Goal: find among 10 crystals of four elements one with an effective electron mass of 0.306 mₑ within 0.010 mₑ. Candidates are calculated one after another using PBEsol in GPAW. For each candidate, the minimum direct gap is already known from earlier calculations. The values are:

```
candidate    structure  minimum direct gap (eV)
Mg2ZrSnO6        Fm-3m                    0.948
MgPb2Se2S         Immm                    0.971
Sb2As2Te3S3         Cm                    0.463
Cs2SnPbBr6        P4/m                    0.932
Ba6SiGeO10       I-42m                    3.103
AlGaIn2Se6          Cm                    0.839
K2CdSiS4         I-42m                    2.176
CaMgSi2O6          R-3                    5.242
ZnAlGaSe4          I-4                    1.905
CdBiS2Cl          Pnma                    1.895
```

Known trend for crystals of four elements: minimum direct gap and effective electron mass mostly rise together. The choice of candidates follows this.

The first candidate is ZnAlGaSe4. Its effective electron mass comes out as 0.157 mₑ.

The result is below the target. Ba6SiGeO10 has a larger minimum direct gap (3.103 eV) and is tried next. It gives 0.492 mₑ.

Linear estimate: minimum direct gap about 2.438 eV. Closest left: K2CdSiS4, at 2.176 eV. Value: 0.286 mₑ.

End of search. The minimum direct gap of the wanted crystal should be between 2.176 eV and 3.103 eV. That estimate rests on the results and on the search rule. No untried candidate falls in this range. The closest result came from K2CdSiS4: 0.286 mₑ. Total: three runs.